**The pressure at which NiAg2Sn (Heusler) reaches a given Fermi velocity**

This part of the data set asks at which pressure the Fermi velocity of NiAg2Sn (Heusler) reaches 7.20 ×10⁵ m/s, within 0.05 ×10⁵ m/s. The answer comes from calculations with PBE in GPAW. The crystal structures had been relaxed with PBEsol before these calculations were made. The data set contains runs for 0, 3, 6 and 12 GPa, and for no other settings.

The first setting tried is 0 GPa, and the result is 6.63 ×10⁵ m/s. The search started at one end of the available settings. That first value is too low, so the remaining candidates all lie on one side, and 3 GPa comes next. Its result is 6.91 ×10⁵ m/s. Following a straight line through the two most recent runs, the target would be met at roughly 6.1 GPa. At 6 GPa, the nearest setting, the result is 7.17 ×10⁵ m/s. This is within the tolerance, and the search ends after three runs.